Finding the thickness of a film with (0001) faces at which Mg (hcp) reaches a chosen mean nearest-neighbour distance

Using LAMMPS with EAM, several runs were made to find the thickness of a film with (0001) faces at which Mg (hcp) has a mean nearest-neighbour distance of 3.12 Å, allowing a difference of 0.01 Å. Only a fixed set of settings is available for the runs, namely 5.2, 10.3, 15.5 and 20.6 Å.

The search starts at 10.3 Å, where the result is 3.14 Å.

Because the result is too high and the direction is not yet known, a second run is made at 5.2 Å. This gives 3.12 Å. This is within the tolerance of the target, so the search ends here.